We calculate the minimum direct gap of 13 crystals that contain fluorine one by one with G0W0@PBE in ABINIT until one reaches 7.529 eV within 0.300 eV. The crystal structures come from an earlier relaxation with PBEsol.

The mean atomic mass of each candidate is already known and appears in the following table.

```
candidate,mean atomic mass (u)
CdF2 (fluorite),50
LiAlF4 (P-43m),18
Li3OF (Pm-3m),11
RbZnF3 (cubic perovskite),42
KCdF3 (cubic perovskite),42
ZnCdF4 (Cmmm),42
HgF2 (rutile),80
AgBiF4 (Cmmm),65
KBaF3 (cubic perovskite),47
KMgF3 (cubic perovskite),24
LaOF (half-Heusler),58
CaF2 (fluorite),26
CaHF (half-Heusler),20
```

Earlier results establish a rule that holds for crystals that contain fluorine: as the mean atomic mass rises, the minimum direct gap mostly falls. This rule steers the search.

Our first calculation, for HgF2, gives a minimum direct gap of 4.191 eV. The result is too low. A lower mean atomic mass points to CdF2, with 50 u, and the calculation gives 6.364 eV. We continue with RbZnF3, whose mean atomic mass is lower at 42 u, because the last result is too low. This yields 8.367 eV. A straight line through the last two results puts the target at a mean atomic mass of about 45 u. Of the remaining candidates, KBaF3 comes closest, with 47 u, and gives 7.557 eV. The result matches the target within the tolerance, which identifies this crystal as the one sought.